Screening of crystals of space group R-3m by minimum optical phonon frequency

The search covers 10 crystals of space group R-3m and seeks a minimum optical phonon frequency of 58.46 cm⁻¹, within 3.00 cm⁻¹. The minimum optical phonon frequency of each candidate is calculated separately with PBEsol in VASP.

The mean nearest-neighbour distance of the candidates, as obtained in earlier calculations, is summarised in the following table.

\begin{tabular}{lr}
\hline
candidate & mean nearest-neighbour distance (Å) \\
\hline
Ni3Pb2S2 & 2.3363 \\
AgSbTe2 & 2.9653 \\
YSc4N5 & 2.2660 \\
TaNbC2 & 2.2186 \\
Bi & 3.0797 \\
CuPtO2 & 1.9464 \\
Cs2ZnS2O6 & 1.8745 \\
Cd2TeSe & 2.8781 \\
LaCuSe2 & 2.4151 \\
ScGaIn2N4 & 2.2282 \\
\hline
\end{tabular}

Within crystals of space group R-3m, earlier results link a larger mean nearest-neighbour distance to a smaller value of minimum optical phonon frequency in most cases. The candidates are chosen accordingly.

First, Cd2TeSe is calculated, giving a minimum optical phonon frequency of 37.73 cm⁻¹.

Because the result is too low, LaCuSe2 is calculated next. Its mean nearest-neighbour distance of 2.4151 Å is smaller, and it yields 50.46 cm⁻¹.

The last two results, joined by a straight line, point to a mean nearest-neighbour distance of about 2.1241 Å. TaNbC2, with 2.2186 Å, is the closest remaining candidate and gives 105.88 cm⁻¹.

A linear estimate from the last two results puts the target near a mean nearest-neighbour distance of 2.3867 Å. The nearest remaining candidate is Ni3Pb2S2 (2.3363 Å), which yields 57.34 cm⁻¹.

This is the crystal that was looked for, and the search ends.